Which of 13 crystals of four elements has a band gap of 2.352 eV, within 0.100 eV? To find out, we calculate the band gap of one candidate after another with HSE06 in VASP. These calculations start from structures that had previously been relaxed with r2SCAN. Known values of the mean atomic mass for the candidates are collected in this table.

```
candidate,mean atomic mass (u)
Ge4Sn3Te6Se (Cm),107
Sc3Ga2InN6 (C2),39
Cd2Cu2AsP (P-6m2),76
Mg2GeSnP4 (I-4),45
BaCu2AsP (P4mm),74
Sn2Pb3Se3S2 (Cm),116
Al2Ga2SbN3 (Amm2),45
CuAgSb2S4 (Pmn2_1),68
Sr2ZrHfP4 (Cmmm),71
Ni4WMo3O16 (C2),40
LaCuSeO (P4/nmm),74
TlCuSeS (P-4),95
CuCSN (R3m),30
```

For crystals of four elements, previous results indicate that the band gap is mostly smaller where the mean atomic mass is higher. This trend is used to choose candidates.

1. The search begins with Sn2Pb3Se3S2. Its calculated band gap is 0.593 eV.
2. The result lies below the target. We therefore move to a lower mean atomic mass and calculate BaCu2AsP (74 u), which yields 0.000 eV.
3. This does not follow the rule of thumb: BaCu2AsP takes the result away from the target. Other factors besides the mean atomic mass play a part, and the search goes on. To bring the value up, we go to a lower mean atomic mass. The candidate CuCSN, at 30 u, gives 3.440 eV.
4. To bring the value down, we go to a higher mean atomic mass. The candidate Mg2GeSnP4, at 45 u, gives 2.290 eV.

It matches the target of 2.352 eV within the tolerance, and the search stops after four runs.